For ZrHfTiN3 (P3m1), we search for the biaxial strain in the (0001) plane that gives a mean nearest-neighbour distance of 2.191 Å, with a tolerance of 0.001 Å. The calculations use PBEsol in VASP 6.6.1. You can pick from -0.5, 0, +0.5 and +1 %, and no other settings are possible for the runs.

Our starting point is +1 %, with a result of 2.200 Å. We know that stretching a crystal usually moves its atoms apart. With the current value too high, that points towards 0 %, and the run there gives 2.191 Å. This is within the tolerance of the target, so the search stops here.